This part of the data set asks at which biaxial strain in the (0001) plane the volume per atom of Pt2Si (P-62m) reaches 14.43 Å³, within 0.01 Å³. The answer comes from calculations with PBEsol in VASP 6.6.1. The settings covered by the runs are -2.4, -1.2, 0, +1.2 and +2.4 %. No other settings can be checked with this data.

At 0 %, the first calculation gives 14.37 Å³. The current value is too low, and stretching a crystal usually gives it more volume. The search therefore moves to +2.4 %, which gives 14.51 Å³.

A linear estimate from the last two runs gives about +1.0 %. The next run is therefore at +1.2 %, the nearest available setting, and the result is 14.43 Å³. That lies close enough to the target of 14.43 Å³, so no further runs are needed.